Finding the strain along [110] under uniaxial stress that gives YN (rock salt) its target transverse strain

Task for YN (rock salt): tune the strain along [110] under uniaxial stress until the transverse strain hits 0.145 %, within 0.030 %. All runs use PBEsol in VASP 6.6.1. The setup allows runs at -1.6, -0.8, +0.8 and +1.6 % and at no other settings.

At +0.8 % the calculation returns -0.160 %.
We know that a crystal that is stretched in one direction usually shrinks across it. With the value too low, the next setting is -1.6 %, and it returns 0.327 %.
From the last two runs a straight line gives roughly -0.70 %. We take -0.8 % as the nearest setting. Result: 0.162 %.
This meets the target of 0.145 %, so no further runs are needed.